This brief seeks the pressure that brings the change in volume per atom of CoPd (R-3m) to -2.7 % within 0.2 %, using PBEsol in GPAW. Only the following settings can be calculated: 3, 6, 9 and 12 GPa.

The search starts at 3 GPa, which gives -1.3 %. An extreme setting was tried first and gave too high a value. The remaining options all lie on one side, so 9 GPa comes next: -3.7 %. Drawing a straight line through the last two results gives about 6.5 GPa, so the next run is at 6 GPa, the nearest setting. It gives -2.6 %. This meets the target: -2.6 % at 6 GPa, after three runs.